### Search over strain along [110] under uniaxial stress for a target uniaxial stress of Mg2ZnCdO4 (P4/mmm)

At which strain along [110] under uniaxial stress does the uniaxial stress of Mg2ZnCdO4 (P4/mmm) reach -2.209 GPa, within 0.400 GPa? PET-OMat-S calculations in UPET answer this. The answer is limited to the computed settings, which are -2, -1, +1 and +2 %.

First run: +1 %, giving 1.868 GPa.

The last result is too high. As more stretching needs more tensile stress, the next candidate is -2 %, whose run gives -4.277 GPa.

Drawing a straight line through the last two runs puts the target near -1.0 %. The closest available setting is -1 %, which gives -2.075 GPa.

With this run the target of -2.209 GPa is reached within the tolerance, after three runs in all.

The table that follows lists each run described above, in order.

| strain (%) | uniaxial stress (GPa) |
|---|---|
| 1 | 1.868 |
| -2 | -4.277 |
| -1 | -2.075 |